We determine, through calculations with HSE06 in VASP 6.6.1, the share of Se replaced by S at which the electron affinity of GeSe (single layer) equals 3.10 eV within 0.01 eV. All structures had previously been relaxed with PBE, a different method from the one used for the properties. Because the runs could be performed only at 0, 25, 50, 75 and 100 %, the search for the wanted value is restricted to these settings.

We begin at 0 %, which yields 3.18 eV.

With the first run at a limit of the range and its value too high, the search could move in one direction only. It turned next to 50 %, and the result was 3.08 eV.

Since the target falls between the values at 0 % and 50 %, we try 25 %, which lies in between, and obtain 3.10 eV.

The result falls within the tolerance, which ends the search after three runs.

Each run described in this section appears in the table below, arranged in the order in which it was made.

```
share replaced (%)  electron affinity (eV)
0                                     3.18
50                                    3.08
25                                    3.10
```